The search covers 12 crystals that contain oxygen. Sought: a volume per atom of 10.340 Å³ within 0.200 Å³, calculated with PET-OMAD-S+D3(BJ) in UPET 0.3.1, one candidate per run. The mean atomic mass is already known for each candidate:

| candidate | mean atomic mass (u) |
|---|---|
| Sc2TaVO8 (I-4) | 37 |
| Mg3ZnO4 (I4/mmm) | 25 |
| Ba2CaTeO6 (I4/m) | 54 |
| CO2 (Ima2) | 15 |
| CaTiO3 (R-3) | 27 |
| ZrGeO4 (I4_1/a) | 38 |
| Zr3HfO8 (Cmmm) | 48 |
| Bi2SeO5 (Aem2) | 72 |
| Ba2MgWO6 (Fm-3m) | 58 |
| ScVO4 (I4_1/amd) | 27 |
| H2SO3 (P1) | 14 |
| ZrHf2TiO8 (Pm) | 52 |

Earlier results for crystals that contain oxygen show that a higher mean atomic mass mostly goes with a larger volume per atom. This guides the choice of the next candidate.

For Mg3ZnO4, calculated first, the result is 9.240 Å³. Since the value is below the target, Sc2TaVO8 follows, with its higher mean atomic mass of 37 u. It gives 10.321 Å³. That matches the target within tolerance. The search ends with this crystal.